# Searching among crystals that contain tungsten for a chosen bulk modulus

Which of 13 crystals that contain tungsten reaches a bulk modulus of 270.5 GPa, within 5.0 GPa? To answer this, I computed the bulk modulus of one candidate at a time with PET-OMat-S in UPET 0.3.1.

From earlier calculations, I compiled the formation energy of all candidates, as listed below.

```
candidate   structure  formation energy (eV/atom)
TiNb5CrWC4         Pm                       -0.41
Ta2WC3         I4/mmm                       -0.33
Ti4CrWN6         C2/m                       -1.25
Nb3W           P4/mmm                        0.00
NbWSi4           C2/m                       -0.39
Pd3W3SiGe2        P-6                        0.02
Zr2WN3          P-3m1                       -1.18
TiTaWC3          C2/m                       -0.51
W3MoSi4Ge4       I4mm                       -0.14
NbW2Mo2          Fmm2                       -0.04
Nb6W             Fmmm                        0.00
TaW              Cmmm                       -0.06
Co3Cu3W2         Amm2                        0.22
```

The choice of candidates was guided by earlier results for crystals that contain tungsten, in which a higher formation energy was mostly accompanied by a lower bulk modulus.

1. I started the search with W3MoSi4Ge4, whose bulk modulus came out as 184.2 GPa.
2. With the result too low, I selected Zr2WN3, which has a lower formation energy of -1.18 eV/atom. It yielded 273.9 GPa.

The crystal thus meets the criterion, and the search was complete after two runs.